Search over share of N replaced by P for YN (rock salt), target volume per atom 14.9 Å³ within 0.4 Å³, using PBE in Quantum ESPRESSO. Runs are possible only at 0, 25, 50, 75 and 100 %.

The first setting, 75 %, gives 21.0 Å³.
The result is too high. To find the direction, a run at 50 % follows: 19.0 Å³.
Moving further the same way, to 25 %: 16.9 Å³.
A straight line through the last two results points to about 1 %. 0 % is the nearest setting and gives 14.8 Å³.
This lies within tolerance. No further runs are needed.